Single layers: screening by effective hole mass

The aim is to find, among 13 single layers, one with an effective hole mass of 2.73 mₑ (tolerance 0.10 mₑ). Candidates are calculated one by one using LDA in GPAW. The crystal structures had been relaxed beforehand with r2SCAN+D3(BJ), not with the method used for these calculations.

The table below lists the band gap of each candidate, taken from earlier calculations.

| candidate | band gap (eV) |
|---|---|
| Hf3SeS5 | 0.971 |
| GaInSe2 | 1.436 |
| Sn4Se7S | 0.740 |
| ZrSeS | 0.678 |
| HfS2 | 1.152 |
| W3MoTeS7 | 1.593 |
| BiSb5Te9 | 0.702 |
| Zr2Se3S | 0.399 |
| CuI | 2.089 |
| GaInS2 | 1.792 |
| HfSe2 | 0.469 |
| YCl3 | 4.747 |
| CdCl2 | 3.902 |

For single layers, earlier results link a larger band gap to a larger effective hole mass in most cases, so candidates were chosen with this in mind.

1. Starting with Zr2Se3S, the calculated effective hole mass is 0.16 mₑ.
2. Too low. Moving to a larger band gap, the search takes CdCl2, at 3.902 eV, which returns 1.02 mₑ.
3. With the result too low, the next choice is YCl3, which has a larger band gap (4.747 eV). The calculation gives 2.67 mₑ.

That matches 2.73 mₑ closely enough, so the search stops after three runs.